Targeting a prescribed lattice parameter a of CsAlO2 (Fd-3m) via the share of O replaced by S

We determine the share of O replaced by S at which the lattice parameter a of CsAlO2 (Fd-3m) reaches 8.157 Å within 0.100 Å, using PBE calculations in ABINIT 10.8.3. Calculations are available only at the following settings: 0, 25, 75 and 100 %.

Starting at 75 %, the calculation returns 9.764 Å. The value exceeds the target, and the direction of change is not yet known. A run at 25 % gives 8.813 Å. The step went the right way but fell short. A run further on, at 0 %, yields 8.203 Å. The target of 8.157 Å is thus reached within tolerance after three runs.